# Search among lead vacancies for a specified defect formation energy

The task is to find, among 11 lead vacancies, one whose defect formation energy equals 5.328 eV within 0.200 eV. Each candidate is calculated in turn with VASP 6.6.1 at the PBEsol level. In the following table, the outward shift of the neighbours known from earlier calculations is shown for each candidate.

| candidate | crystal structure | defect | mean outward shift of neighbours (Å) |
|---|---|---|---|
| PbS2 | I4/mcm | Pb vacancy, cell of 23 atoms | 0.0 |
| Au2Pb | I4_1/amd | Pb vacancy, −0.8% biaxial strain in the (001) plane, cell of 23 atoms | -0.1 |
| Ag5Pb2O6 | P-31m | Pb vacancy, cell of 25 atoms | 0.3 |
| NbAlPb2O6 | P4/mmm | Pb vacancy, cell of 29 atoms | 0.0 |
| CaPbF4 | R-3m | Pb vacancy, −1% biaxial strain in the (0001) plane, cell of 23 atoms | 0.2 |
| Ni3Pb2S2 | R-3m | Pb vacancy (6-fold site), cell of 27 atoms | 0.1 |
| SiPbC2 | P3m1 | Pb vacancy (site 1 of 2), cell of 31 atoms | -1.4 |
| GePb | zinc blende | Pb vacancy, cell of 31 atoms | -0.9 |
| Pb2TeSe | Cm | Pb vacancy (site 6 of 6), cell of 23 atoms | 0.0 |
| Si3PbC4 | Pmm2 | Pb vacancy, cell of 31 atoms | -0.2 |
| CdPbSe2 | R-3m | Pb vacancy, cell of 27 atoms | 0.1 |

For lead vacancies, a higher defect formation energy has mostly been found together with a larger outward shift of the neighbours in earlier results, and candidates are chosen on this basis. Starting with the Pb vacancy in Au2Pb, the result is 0.950 eV. The value falls short of the target. Next, the Pb vacancy in CaPbF4 is chosen for its larger outward shift of the neighbours (0.2 Å), and 4.987 eV is obtained. A straight line through the last two results puts the target at an outward shift of the neighbours of about 0.2 Å. Of the remaining candidates, the Pb vacancy in Ag5Pb2O6 comes nearest (0.3 Å) and gives 5.362 eV. The search is ended here, since this crystal is the one sought. It was found after three runs.